**Crystals of three elements: a search on density**

There are 13 crystals of three elements to choose from. We want one whose density is 6.529 g/cm³, to within 0.200 g/cm³. The density is calculated for each candidate in turn, with VASP at the PBE level.

Known values of mean atomic mass for the candidates:

<table>
<tr><th>candidate</th><th>structure</th><th>mean atomic mass (u)</th></tr>
<tr><td>InAsS4</td><td>P4/mmm</td><td>53</td></tr>
<tr><td>CdTeSe4</td><td>F-43m</td><td>93</td></tr>
<tr><td>Ca3Si2N</td><td>P-6m2</td><td>32</td></tr>
<tr><td>MnGa15As16</td><td>I-43m</td><td>72</td></tr>
<tr><td>MgGeSb2</td><td>R3m</td><td>85</td></tr>
<tr><td>RbMgH2</td><td>P6_3/mmc</td><td>28</td></tr>
<tr><td>Y3Zr2F</td><td>P6/mmm</td><td>78</td></tr>
<tr><td>Ge3BiN</td><td>Pm-3m</td><td>88</td></tr>
<tr><td>Y2MgC2</td><td>P-3m1</td><td>45</td></tr>
<tr><td>Nb2Si2O</td><td>P4/mmm</td><td>52</td></tr>
<tr><td>Mg2Ge3N</td><td>P-4m2</td><td>47</td></tr>
<tr><td>HoAuF4</td><td>R3m</td><td>73</td></tr>
<tr><td>Hf2Si3N</td><td>R-3m</td><td>76</td></tr>
</table>

For crystals of three elements, earlier results link mean atomic mass and density. A higher mean atomic mass usually means a higher density. The choice follows that link.

The search begins with MgGeSb2, which gives 4.294 g/cm³. Below target. The next choice is CdTeSe4, with a higher mean atomic mass of 93 u. Its result is 6.538 g/cm³. This crystal matches the target within the tolerance. The search is done.